Among 11 oxygen-doped crystals that contain nitrogen, the aim is to find one whose change in volume per atom is 0.63 %, within 0.02 %. Each candidate is calculated in turn with MACE-MPA-0 using MACE.

The candidates and their distance to the site's neighbours, as found in earlier calculations, are as follows.

```
candidate   crystal structure                     defect  mean distance to neighbours (Å)
AlIn2N3                  P3m1  O-doped, cell of 36 atoms                            2.237
AlGa3In2N6               P3m1  O-doped, cell of 36 atoms                            2.087
SrAgN                P4_2/mmc  O-doped, cell of 24 atoms                            2.121
Sc2GaIn2N5                R3m  O-doped, cell of 40 atoms                            2.345
Zr3HfN4                 Pm-3m  O-doped, cell of 64 atoms                            2.377
ZrTiN2                   R-3m  O-doped, cell of 32 atoms                            2.295
ScGaN2                   R-3m  O-doped, cell of 28 atoms                            2.269
GaIn3N4                  P3m1  O-doped, cell of 32 atoms                            2.254
Zr4HfTiN6                  Cm  O-doped, cell of 36 atoms                            2.334
Ti6CN5                   C2/m  O-doped, cell of 24 atoms                            2.198
Si2GeN4                  Imma  O-doped, cell of 28 atoms                            2.018
```

Earlier results for oxygen-doped crystals that contain nitrogen show that those with a larger distance to the site's neighbours mostly have a smaller change in volume per atom. This guides the choice of the next candidate.

First, O-doped SrAgN is calculated. Its change in volume per atom is 0.14 %.

To bring the value up, a crystal with a smaller distance to the site's neighbours is chosen: O-doped Si2GeN4, at 2.018 Å. It gives 0.93 %.

On a straight line through the two latest results, the target corresponds to a distance to the site's neighbours near 2.057 Å. Next is O-doped AlGa3In2N6, the closest of those left at 2.087 Å. It gives 0.62 %.

This is the crystal the search was looking for, found after three runs.